# Screening crystals of space group Pmm2 by minimum direct gap

Among 11 crystals of space group Pmm2, we look for one with a minimum direct gap of 1.293 eV ± 0.060 eV. Candidates are calculated one by one with LDA in VASP.

From earlier calculations, the candidates have the following volumes per atom:

| candidate | volume per atom (Å³) |
|---|---|
| Al3Ga5N8 | 10.39 |
| Al3B5N8 | 10.32 |
| Al4AsP3 | 20.71 |
| Zr3HfO8 | 10.74 |
| ScNbPb2O6 | 13.24 |
| TiSnPb2O6 | 12.77 |
| NaLaTi2O6 | 11.28 |
| KLaTi2O6 | 11.49 |
| LiLaTi2O6 | 11.37 |
| Hf3SnO8 | 10.73 |
| Ga4AsP3 | 20.21 |

The choice uses a trend from earlier results for crystals of space group Pmm2: where the volume per atom is larger, the minimum direct gap is mostly smaller.

First candidate: NaLaTi2O6, with 2.097 eV.

Since the value is too high, the next candidate has a larger volume per atom: ScNbPb2O6, with 13.24 Å³. Result: 2.258 eV.

ScNbPb2O6 does not follow the guide, as its result moved away from the target. So more than volume per atom matters, and the search continues. To lower the result, the next crystal has a larger volume per atom: Ga4AsP3, 20.21 Å³, giving 1.311 eV.

This crystal meets the target 1.293 eV, and the search ends.